SiGe (zinc blende): solving for the biaxial strain in the (001) plane that yields a given strain normal to the plane

The question here is at which biaxial strain in the (001) plane the strain normal to the plane of SiGe (zinc blende) reaches −0.71 %, within 0.07 %. We answer it with LDA calculations in CP2K. Calculations are possible at -1, -0.5, +0.5 and +1 %, and at no other settings.

We start at −0.5 % and get 0.36 %. Running +1 % next gives −0.73 %. This setting was chosen because the value was too high and a crystal that is stretched in a plane usually gets thinner across it. Since the value is within the tolerance, the workflow stops at this point. Interpolated between runs, the setting for exactly −0.71 % comes to about +0.972 %.